Calculations with mBJ in VASP search 9 crystals that contain lanthanum for a band gap of 4.5 eV, within 0.1 eV. One candidate is calculated at a time. The geometries come from an earlier relaxation with PBE. The mean atomic mass of each candidate is already known. It is listed below.

| candidate | mean atomic mass (u) |
|---|---|
| La4PN3 (Pm-3m) | 78.58 |
| LaAl2BiO6 (I-42m) | 49.78 |
| La2MgTiO6 (P2_1/c) | 44.60 |
| La2SnPbO6 (R-3) | 69.97 |
| NaLaHf2O6 (I-42m) | 61.49 |
| LaYTa2O8 (P2) | 59.81 |
| LaYSc2O6 (P-3m1) | 41.37 |
| LaCuSeO (P4/nmm) | 74.36 |
| NaLaZr2O6 (I-42m) | 44.03 |

In crystals that contain lanthanum, the mean atomic mass and the band gap mostly move in opposite directions, as earlier results show. Those with a higher mean atomic mass thus tend to have a smaller band gap. This guided the search. The search begins with La4PN3, which gives 0.7 eV. This is too low. A crystal with a lower mean atomic mass is next. This is NaLaZr2O6, with a mean atomic mass of 44.03 u. It gives 4.1 eV. The result is below the target. So the next candidate has a lower mean atomic mass: LaYSc2O6, at 41.37 u. It gives 4.5 eV. This crystal is therefore the one sought.